The question is which share of Pt replaced by Au brings the volume per atom of Pt (fcc) to 15.006 Å³, within 0.100 Å³. Runs with PBEsol in VASP are used to find it. Runs could be carried out at 0, 25, 50, 75 and 100 % and at no other setting.

The search begins at 100 %, which gives 16.998 Å³. The first run was made at an extreme setting. Its result was too high. This left only the settings on one side as candidates. The next choice was 50 %, which gave 15.943 Å³. A straight line through the last two runs reaches the target at about 6 %. The nearest available setting is 0 %, which gives 15.015 Å³. This value is within the tolerance. The search ends after three runs.

The table that follows records each run in the sequence in which it was performed.

```
share replaced (%)	volume per atom (Å³)
100	16.998
50	15.943
0	15.015
```